At which share of Al replaced by Sc does the lattice parameter a of AlN (zinc blende) reach 4.37 Å, within 0.02 Å? Calculations with PBEsol in Quantum ESPRESSO 7.5 are used to find it. No settings other than 0, 25, 50, 75 and 100 % can be run.

Starting at 100 % gives 4.84 Å. Too high at the extreme setting, so the next run moves inward. At 50 % the result is 4.61 Å. The direction was right, but the step was too short. Continuing to 0 % gives 4.38 Å. That meets the target of 4.37 Å. Search complete.